# The density across crystals of space group P-43m that contain nitrogen and the choice of a candidate

The task is to identify, among 10 crystals of space group P-43m that contain nitrogen, a crystal whose density equals 6.11 g/cm³ within 0.20 g/cm³. Calculations are performed with MACE-MPA-0 in MACE 0.3.16 for one candidate at a time.

The table below gives the known mean atomic mass of all candidates.

```
candidate  mean atomic mass (u)
AlIn3N4                   53.43
Ga4PN3                    43.99
In4AsN3                   72.03
Al4PN3                    22.62
In4P3N                    70.78
Fe4N                      47.48
Co4N                      49.95
GaAl3N4                   25.84
Al4Sb3N                   60.90
Mg4VN4                    22.69
```

Among crystals of space group P-43m that contain nitrogen, a higher mean atomic mass has in earlier results mostly gone together with a higher density. The search uses this to decide which candidate to try. The first candidate is Mg4VN4, for which the density comes out as 3.06 g/cm³. Since the result lies below the target, we turn to a crystal with a higher mean atomic mass, namely AlIn3N4 at 53.43 u. It gives 6.12 g/cm³. The crystal therefore matches the target within the tolerance and is the one the search was looking for.